# Shear strain between [11-20] and [0001] as a means of fixing the minimum direct gap of LaTaPb2O6 (R-3)

The question is at which shear strain between [11-20] and [0001] the minimum direct gap of LaTaPb2O6 (R-3) comes to 2.633 eV to within 0.006 eV. It is answered by calculations with WC in SIESTA 5.4.2. Geometries were taken from a prior relaxation with PBE. The available settings are limited to 0, +1.2, +2.4 and +3.6 %, and each run uses one of these.

The first run is made at +1.2 % and gives 2.679 eV. This is too high. As the direction is not yet known, a second run is made at +2.4 %, giving 2.636 eV. The value is within the tolerance, which ends the search after two runs.